At which biaxial strain in the (0001) plane does the mean nearest-neighbour distance of ScFeBi2O6 (R3) reach 2.0750 Å, within 0.0008 Å? Calculations with PBEsol in VASP answer this. Calculations are available only at 0, +1, +2 and +3 %.

The search starts at +1 %, which gives 2.0650 Å. The value so far is too low. Since stretching a crystal usually moves its atoms apart, the next setting is +2 %, which gives 2.0704 Å. A linear estimate from the last two runs puts the target near +2.9 %. The closest available setting is +3 %, which gives 2.0754 Å. The result is within the tolerance, and no further run is needed.